The volume per atom of W2MoO9 (Cmmm) should come to 28.20 Å³ (tolerance 0.50 Å³). The share of O replaced by S is varied, and each setting is calculated with PBE in CP2K. Runs can be done only at 0, 33.3, 66.7, 88.9 and 100 %.

Run 1, at 33.3 %, yields 18.55 Å³. With the value below target, the next run goes to 88.9 % to see the trend. It gives 26.81 Å³.

Straight-line estimate: 98 %. The run at 100 %, nearest to it, yields 28.04 Å³. This meets the target of 28.20 Å³. Search ends.